The task is to find the biaxial strain in its plane at which Bi2Te2S (single layer) has an ionisation energy of 5.69 eV, within 0.01 eV. I use PBE calculations in GPAW for it. I can run the calculations at 0, +1, +2 and +4 % and at no other settings.

My first run is at +2 %. It gives 5.62 eV.

That falls short of the target, but one run alone does not show which way to go. At 0 % I get 5.46 eV.

Since the last step moves away from the target, I run +4 % instead and get 5.69 eV.

That is within the tolerance, and the search stops here.